This search covered 10 crystals that contain chlorine and sought an effective electron mass of 1.4 mₑ, within 0.2 mₑ. Each candidate was calculated individually with HSE06+D3 using VASP. Values of the minimum direct gap from earlier calculations were available for all candidates and are given below.

```
candidate   structure  minimum direct gap (eV)
HC4NCl            P-1                    2.388
SiH9C3Cl       P2_1/m                    7.242
AsCl5            C2/m                    2.316
C4S3Cl4           P-1                    3.333
HgCl           I4/mmm                    4.132
GeCl3             R-3                    4.885
MgCl2            R-3m                    7.050
HgH4C3NCl2        P-1                    4.263
H5SeC9ClO         P-1                    1.921
SnH9C3Cl       P2_1/m                    6.058
```

Previous results on crystals that contain chlorine showed the minimum direct gap and the effective electron mass mostly moving in opposite directions, those with a larger minimum direct gap having a smaller effective electron mass. This guided the search.

The calculation for H5SeC9ClO, the first candidate, yielded 5.0 mₑ. As the result was too high, GeCl3 followed, with a larger minimum direct gap of 4.885 eV. It gave 1.5 mₑ. This crystal was therefore identified as the one sought, and the search ended after two runs.